Target: a mean nearest-neighbour distance of 2.5989 Å for TaCo2Rh (P4/mmm), within 0.0002 Å. I vary the biaxial strain in the (100) plane and calculate with PBEsol, using VASP. I have no settings other than -0.75, 0, +0.75 and +1.5 % to work with.

I start at 0 %. It gives 2.5982 Å.

So far the result is too low. I know that stretching a crystal usually moves its atoms apart. That points to +1.5 %, and there I got 2.5989 Å.

This result is within the tolerance, so no further runs are needed.